Here we ask which of 16 point defects in crystals that contain nitrogen comes within 0.40 % of a change in volume per atom of 10.15 %. Calculations with PBEsol in VASP 6.6.1 are run for one candidate after another.

The table below gives the distance to the site's neighbours for each candidate, taken from earlier calculations.

| candidate | crystal structure | defect | mean distance to neighbours (Å) |
|---|---|---|---|
| GaInN2 | P3m1 | 12.5% O | 2.11 |
| Hf4CN3 | Cmmm | 12.5% Zr | 2.28 |
| Al2Ga4P3N3 | Cm | 11.1% C | 2.02 |
| Sc3InN4 | Cmmm | 6.25% C | 2.27 |
| ZrHfN2 | C2/m | 25% C | 2.27 |
| TaNb4N5 | P-6m2 | 8.33% Bi | 2.42 |
| Zr2Hf5NbN8 | Pm | 6.25% O | 2.33 |
| Ga3InN4 | Pmn2_1 | 8.33% Sn | 2.08 |
| Hf4N3 | I4/mmm | 25% Bi | 2.51 |
| GaN | zinc blende | Mg-doped, cell of 32 atoms | 2.04 |
| Al6P5N | P31m | C-doped, cell of 36 atoms | 1.98 |
| Sc4InN5 | Immm | 12.5% Hf | 2.21 |
| YSc2N3 | I4/mmm | C-doped, cell of 30 atoms | 2.33 |
| Zr3HfN4 | Pm-3m | C-doped, cell of 32 atoms | 2.26 |
| Zr3Hf2CN4 | R-3m | 11.1% Ta | 2.23 |
| ZrAlMoN3 | I4mm | 16.7% S | 2.30 |

Earlier results for point defects in crystals that contain nitrogen show that those with a larger distance to the site's neighbours mostly have a larger change in volume per atom as well. We use this to guide the choice among the candidates. We begin with C-doped Zr3HfN4, which gives 0.50 %. The value lies below the target, so we turn to Hf4N3 with 25% Bi, whose distance to the site's neighbours of 2.51 Å is larger. It comes out at 10.36 %. This is the crystal that meets the target, found after two runs.